**Selection of a crystal by band gap from crystals that contain gallium**

The task was to identify which of 14 crystals that contain gallium has a band gap of 0.77 eV within 0.10 eV. The band gap was computed successively for individual candidates with vdW-DF-C09 in SIESTA 5.4.2. As a starting point, the table below lists the mean nearest-neighbour distance of each candidate as obtained in earlier calculations.

| candidate | mean nearest-neighbour distance (Å) |
|---|---|
| GaBP2 (P3m1) | 2.096 |
| GaSb (wurtzite) | 2.669 |
| HfAlGaMoO8 (Cm) | 1.863 |
| Lu2GaInO6 (P-3m1) | 2.146 |
| GaIn4P5 (I-4) | 2.476 |
| GaInSbAs (Pmm2) | 2.601 |
| GaSe (rock salt) | 2.752 |
| Al2GaB3N6 (Cm) | 1.622 |
| MgAlGaO4 (R3m) | 1.938 |
| Li3Ga2 (R-3m) | 2.664 |
| AlGa2Sb3 (Imm2) | 2.671 |
| Ga2InSbAs2 (P3m1) | 2.568 |
| GaBSbN (R3m) | 1.865 |
| LiGaO2 (P6_3/mmc) | 1.846 |

Earlier results establish a tendency within crystals that contain gallium: those with a larger mean nearest-neighbour distance mostly have a smaller band gap. The candidates were chosen with this in mind.

1. For GaSe, the first candidate, the calculation yields 0.00 eV.
2. The value lies below the target. The next candidate, GaIn4P5, has a smaller mean nearest-neighbour distance of 2.476 Å and gives 0.72 eV.

As this value matches the target within the tolerance, the search ends with this crystal, after two runs in total.